# A target maximum zone-centre phonon frequency without LO shift among crystals that contain lead

Our search covers 9 crystals that contain lead. The target is a maximum zone-centre phonon frequency without LO shift of 172 cm⁻¹ with a tolerance of 30 cm⁻¹. Each step is one calculation with PBEsol in VASP 6.6.1. Before we begin, it helps to see what is known. Earlier calculations give the following volumes per atom for the candidates.

| candidate | volume per atom (Å³) |
|---|---|
| ZrHfPb2O6 (Fm-3m) | 14.0 |
| Hf2SiPbO8 (I-4m2) | 12.2 |
| TaRuPb2O6 (P4/mmm) | 12.7 |
| Zn2Pb (antifluorite) | 23.1 |
| LaAgPb2 (P4/nmm) | 26.7 |
| HfPbO3 (R3m) | 14.1 |
| Sr2PbO4 (Pbam) | 15.5 |
| V3Pb (P6_3/mmc) | 15.7 |
| CdPb3Te4 (R-3m) | 31.7 |

A trend from earlier results guides the choice. Among crystals that contain lead, those whose volume per atom is larger mostly have a maximum zone-centre phonon frequency without LO shift that is lower.

The search opens with Sr2PbO4, whose maximum zone-centre phonon frequency without LO shift turns out to be 513 cm⁻¹. We are above the target, so the next crystal should have a larger volume per atom. Zn2Pb fits, with 23.1 Å³, and gives 119 cm⁻¹. We are below the target, so the next crystal should have a smaller volume per atom. V3Pb fits, with 15.7 Å³, and gives 277 cm⁻¹. The search ends here without a match. Judging by the results so far and the rule that guided the search, the wanted crystal should have a volume per atom between 15.7 Å³ and 23.1 Å³. None of the untried candidates falls in that range. The closest result came from Zn2Pb, at 119 cm⁻¹.